We look for the strain along [1-100] under uniaxial stress at which the band gap of GaInSe2 (R3m) reaches 0.762 eV within 0.020 eV, and answer this with r2SCAN+D3(BJ) calculations in VASP. Only the settings 0, +1.5, +3 and +4.5 % are open to calculation.

At 0 %, the first run yields 0.877 eV.

A first result above the target at the outermost setting leaves only one direction open. The search therefore turns to +3 % and finds 0.632 eV.

The last two runs, joined by a straight line, point to about +1.4 %. At +1.5 %, the nearest available setting, the result is 0.751 eV.

With this value inside the tolerance, no further run is needed.

The table below lists every run described above in the order in which it was made.

```
strain (%)  band gap (eV)
0                   0.877
3                   0.632
1.5                 0.751
```